The task is to find, among 10 crystals of space group R3, a crystal whose band gap is 3.8 eV to within 0.1 eV. The band gap is computed with HSE06 in VASP, one crystal after another. The structures used here were not relaxed with the same method: they had been relaxed with PBE beforehand.

Below is the mean atomic mass of each candidate, known before the search starts.

```
candidate   mean atomic mass (u)
Ag6MoSiO8                   56.2
Mg2TiSiO6                   22.1
Cr2BiSbO6                   53.1
NaLiTa2O6                   48.8
ScAlGaInO6                  35.2
Si3Ge3N8                    29.6
AlGaIn2O6                   42.2
ScGaIn2O6                   44.0
Mg2WGeO6                    40.1
NaLiTaNbO6                  40.0
```

What we know from crystals of space group R3 is that a higher mean atomic mass tends to come with a smaller band gap. The choice of candidates follows from this.

Starting with Si3Ge3N8, we find a band gap of 4.3 eV. The value exceeds the target. Next is ScAlGaInO6, with a higher mean atomic mass, namely 35.2 u. The calculation gives 4.7 eV. The result for ScAlGaInO6 moved away from the target, against the rule of thumb. So the mean atomic mass is not all that counts, and we continue the search. To bring the value down, we picked ScGaIn2O6, with a higher mean atomic mass of 44.0 u, and obtained 3.8 eV. The search ends here, since this is the crystal we wanted.